Minimum direct gap of GaIn4P5 (Imm2) as a function of strain along [001] under uniaxial stress

Which strain along [001] under uniaxial stress gives GaIn4P5 (Imm2) a minimum direct gap of 0.536 eV, within 0.008 eV? This is found by calculation, with PBEsol in Quantum ESPRESSO. Runs are possible only at -1.5, 0, +1.5 and +3 %.

Starting at 0 %, the value comes out at 0.664 eV. Too high. The direction is not yet known, so a second run is made at +1.5 %. It gives 0.604 eV. Drawing a straight line through the last two results puts the target near +3.2 %. At +3 %, the nearest available, the value is 0.537 eV. That meets the target of 0.536 eV within the tolerance, so no further runs are needed.